Goal: a volume per atom of 23.1 Å³, within 0.2 Å³, among 9 crystals of four elements. Candidates are run singly with SevenNet-l3i5 in SevenNet 0.13.0.

Candidates and their mean atomic mass, known beforehand:

```
candidate	structure	mean atomic mass (u)
CaMgSi2O6	C2/c	21.65
NbGaGeC	R3m	61.82
YSc2In2N5	C2/m	47.85
CoNiPt2Si8	R3m	61.04
LaTiAl2O6	P-3m1	33.67
Al2CoCuRu2	Cmmm	63.10
Zn4CdGeO6	Cm	45.21
La3AgSiS7	P6_3	64.76
BaTi2PbO6	P4/mmm	53.63
```

In earlier results for crystals of four elements, the mean atomic mass and the volume per atom mostly rise together. A candidate with a higher mean atomic mass is therefore expected to have a larger volume per atom.

The first candidate is LaTiAl2O6, with a volume per atom of 11.6 Å³. La3AgSiS7 follows, chosen for its higher mean atomic mass of 64.76 u. Result: 23.2 Å³. With this result inside the tolerance, this crystal is the answer. The search ends.